**Selecting from crystals that contain tin by band gap**

The question is which of 10 crystals that contain tin has a band gap of 1.60 eV within 0.06 eV. To answer it, we calculate the band gap with PBE in SIESTA, taking the candidates one by one. All crystal structures had first been relaxed with PBEsol, and the calculations were then carried out on those structures. To steer the search we use the mean atomic mass, which is already known for every candidate, as shown in the table below.

| candidate | mean atomic mass (u) |
|---|---|
| Nb6InSn (Pm-3) | 98.87 |
| Mg2ZnSnO4 (I4mm) | 37.09 |
| SiGeSn2O8 (Immm) | 38.84 |
| Si7Ge4SnC4 (P3m1) | 40.87 |
| In3Ni2Au2Sn3 (P3m1) | 121.19 |
| BaSn2PbO6 (P4/mmm) | 67.79 |
| NiCu2Sn (Pmn2_1) | 76.12 |
| ZrGe2SnO6 (Amm2) | 45.12 |
| HfSn3O8 (Amm2) | 55.22 |
| GeSn (zinc blende) | 95.67 |

For crystals that contain tin, earlier results suggest that the mean atomic mass and the band gap tend to move in opposite directions: a higher mean atomic mass mostly comes with a smaller band gap. This helps us choose among the candidates. Our first choice is GeSn, for which we obtain 0.00 eV. To raise the result, a candidate with a lower mean atomic mass is selected: Mg2ZnSnO4 (37.09 u), giving 1.61 eV. With this result inside the tolerance, we have found the crystal we were looking for.